The question is which of 8 crystals that contain zinc has a maximum zone-centre phonon frequency without LO shift of 818.6 cm⁻¹, within 20.0 cm⁻¹. I calculate the maximum zone-centre phonon frequency without LO shift with PET-OMat-S in UPET, one candidate at a time.

Here is the known mean atomic mass of every candidate.

\begin{tabular}{lrr}
\hline
candidate & structure & mean atomic mass (u) \\
\hline
MgZn2Cd3S6 & P3m1 & 57.05 \\
ZnCd3Te4 & P-43m & 114.13 \\
Pr2TiZnO6 & Fm-3m & 49.11 \\
Zn2BeSe2S & P3m1 & 54.96 \\
ZnAg6Si & Pmm2 & 92.59 \\
Zn2HgTe2Se & P3m1 & 110.92 \\
Zn2SnAsP & P4mm & 71.07 \\
HfZnGa2N4 & I-42m & 54.92 \\
\hline
\end{tabular}

The choice follows a trend from earlier results for crystals that contain zinc: a higher mean atomic mass mostly comes with a lower maximum zone-centre phonon frequency without LO shift.

1. First comes HfZnGa2N4. Its maximum zone-centre phonon frequency without LO shift is 711.2 cm⁻¹.
2. The value is too low. Next is Pr2TiZnO6, with a lower mean atomic mass of 49.11 u, and it gives 805.0 cm⁻¹.

It falls within the tolerance, so this crystal is the one, found after two runs.